Adjusting the pressure to reach a set lattice parameter a in AlAs (zinc blende)

We sought the pressure at which the lattice parameter a of AlAs (zinc blende) reaches 5.7258 Å to within 0.0030 Å, using PBE calculations in CP2K 2026.2. Runs are available at 0, 0.5, 1, 1.5 and 2 GPa and at no other settings.

We began at 0 GPa, which yielded 5.7320 Å. It is known that pressure usually shortens the lattice parameters. With the current value too high, the search moved to 1 GPa, where the result was 5.7045 Å. Since the target falls between the values obtained at 0 GPa and 1 GPa, we chose 0.5 GPa, which lies between them, and obtained 5.7180 Å. No setting met the tolerance. The target of 5.7258 Å lies between the results for 0 GPa and 0.5 GPa, which are neighbouring settings, but neither result is close enough. The nearer of the two is 0 GPa, with 5.7320 Å, and linear interpolation between them places the target at about 0.22 GPa.